**A search for a set formation energy across crystals of space group P-1**

We search 9 crystals of space group P-1 for a formation energy of -1.67 eV/atom within 0.10 eV/atom, running LDA in VASP on one candidate after another.

Earlier calculations give the volume per atom of each candidate, as listed below.

| candidate | volume per atom (Å³) |
|---|---|
| Si5Pb | 22.3 |
| HfSiGeSnO8 | 10.2 |
| WSe3 | 22.0 |
| Al5Cu2 | 14.3 |
| HfWSiGeO8 | 10.0 |
| VCdBiO6 | 12.9 |
| HfGeSn2O8 | 11.3 |
| Sn3Se2S4 | 22.8 |
| Ca4HfSn3O12 | 12.1 |

For crystals of space group P-1, earlier results link a larger volume per atom to a higher formation energy in most cases, and the search follows this trend.

The search begins with Al5Cu2. Its formation energy comes out at -0.10 eV/atom. To bring the value down, we pick a crystal with a smaller volume per atom, HfWSiGeO8 at 10.0 Å³. It gives -2.77 eV/atom. Fitting a straight line to the last two points gives a volume per atom of roughly 11.8 Å³. Of the remaining crystals, Ca4HfSn3O12 comes closest at 12.1 Å³. It yields -2.97 eV/atom. The result for Ca4HfSn3O12 moves away from the target, against the rule of thumb, so volume per atom is not the only factor. The search continues. To raise the value, we pick a crystal with a larger volume per atom, VCdBiO6 at 12.9 Å³. It gives -1.71 eV/atom. This crystal satisfies the target of -1.67 eV/atom within the tolerance, and the search closes after four runs.